We sought the strain along [110] under uniaxial stress at which the volume per atom of SiO2 (rutile) reaches 7.529 Å³ to within 0.010 Å³, using non-SCC DFTB calculations in DFTB+. Runs are available at -2, -1, 0, +1 and +2 % and at no other settings.

The search started at 0 %, where the value obtained was 7.480 Å³.
It is known that stretching a crystal usually gives it more volume. With the current value too low, the search moved to +2 %, where the result was 7.579 Å³.
The last two results, joined by a straight line, point to about +1.0 %. A calculation at the nearest available setting, +1 %, gave 7.529 Å³.
With this value inside the tolerance, the search was concluded.